# Determination of the share of Si replaced by Sn at which SiGe (wurtzite) attains a target lattice parameter c

The share of Si replaced by Sn at which the lattice parameter c of SiGe (wurtzite) reaches 6.9947 Å, within 0.0200 Å, was sought by calculations at the GFN1-xTB level with tblite 0.8.0. No runs can be carried out except at 0, 33.3, 66.7 and 83.3 %.

The first run, at 33.3 %, gave 6.7699 Å. With the value below the target and only one run available, a second point was required. At 0 %, 6.6462 Å was obtained. The last two results, joined by a straight line, place the target at about 94 %. At 83.3 %, the nearest setting available, 6.9976 Å was obtained. The tolerance is met, and the search is concluded with three runs in total.